### Controlling the mean nearest-neighbour distance of AlSb (zinc blende) with the strain along [110] under uniaxial stress

For AlSb (zinc blende), we look for the strain along [110] under uniaxial stress that brings the mean nearest-neighbour distance to 2.701 Å, allowing a tolerance of 0.001 Å. Each run is a PBE calculation in VASP. The settings open to us are limited to -1.5, -0.75, 0, +0.75 and +1.5 %, so only these can be considered.

Our starting point is 0 %. There the result is 2.698 Å.
The result is too low. Physics helps with the next choice here: stretching a crystal usually moves its atoms apart. Following this, we move to +0.75 %, which gives 2.701 Å.
This value is close enough to the target, so the search is finished.